This section identifies which of 10 crystals of four elements reaches an elastic constant C33 of 78 GPa to within 2 GPa. Each candidate is calculated in turn with Stillinger-Weber in LAMMPS 22 Jul 2025.

Values of volume per atom for all candidates, known from earlier calculations, are collected in the table below.

```
candidate,structure,volume per atom (Å³)
Zn2CdHgSe4,R3m,25.177
Hg6Te3SeS2,P31m,29.625
Cd4HgSe4S,R3m,27.184
Zn4Hg4SeS7,P3m1,22.784
Cd8TeSe3S4,P3m1,26.915
Zn4HgTe2Se3,R3m,25.767
Zn3CdSe3S,R3m,23.240
Cd2Hg2Te3Se,R3m,32.341
Zn6Cd2SeS7,P3m1,21.317
Zn4CdTe2Se3,R3m,25.834
```

Earlier results for crystals of four elements show that those with a larger volume per atom mostly have a lower elastic constant C33. This guides the choice of candidates. The first candidate is Zn4CdTe2Se3, with a calculated elastic constant C33 of 95 GPa. The value is too high. We therefore turn to Hg6Te3SeS2, whose volume per atom is larger at 29.625 Å³, and obtain 79 GPa. With a result matching 78 GPa, this crystal is the one sought, identified after two runs.